**Screening crystals that contain lithium for a target density**

Question: which of 13 crystals that contain lithium has a density of 5.614 g/cm³, within 0.200 g/cm³? The density is calculated with PET-OMat-S in UPET, one candidate at a time.

Known mean atomic mass of the candidates:

```
candidate              mean atomic mass (u)
Li3Al2NiO6 (C2/m)                     19.12
SrLi2Nb2O7 (Cmcm)                     33.28
Li2IrO3 (C2/m)                        42.35
LiCdAs (half-Heusler)                 64.76
LiLaBi2 (P4/nmm)                     140.95
CaLiBi (P4/nmm)                       85.33
Li2TaVO6 (P4/m)                       34.18
Li6VBr8 (Fm-3m)                       48.79
CaLi2 (P6_3/mmc)                      17.99
LiTlCuAu (F-43m)                     117.96
Li3Fe3NiO8 (R-3m)                     25.00
LiScS2 (R3m)                          29.00
LiAgSe (half-Heusler)                 64.59
```

For crystals that contain lithium, earlier results suggest that the density is mostly higher where the mean atomic mass is higher, so the choice follows the mean atomic mass.

First up is CaLi2, at 1.080 g/cm³.

Since the result falls short of the target, the next candidate is chosen with a higher mean atomic mass. This is CaLiBi, with a mean atomic mass of 85.33 u, and its calculation yields 5.272 g/cm³.

The result is too low. Next comes LiTlCuAu, whose mean atomic mass is higher (117.96 u). It gives 11.625 g/cm³.

Outcome: none. By the search rule and the results so far, the mean atomic mass should lie between 85.33 u and 117.96 u. No remaining candidate has a mean atomic mass in that interval. The nearest value came from CaLiBi (5.272 g/cm³).